Finding the pressure at which CS2 (rutile) reaches a target lattice parameter c

Calculations with HSE06+D3 in VASP determine at which pressure the lattice parameter c of CS2 (rutile) reaches 5.754 Å within 0.050 Å. Calculations are available only at 0, 2, 4 and 6 GPa.

A first run at 0 GPa gives 6.280 Å.

The result is too high. It is known that pressure usually shortens the lattice parameters, which points to 2 GPa. The run at 2 GPa gives 5.733 Å.

This is within tolerance of the target, and the search ends.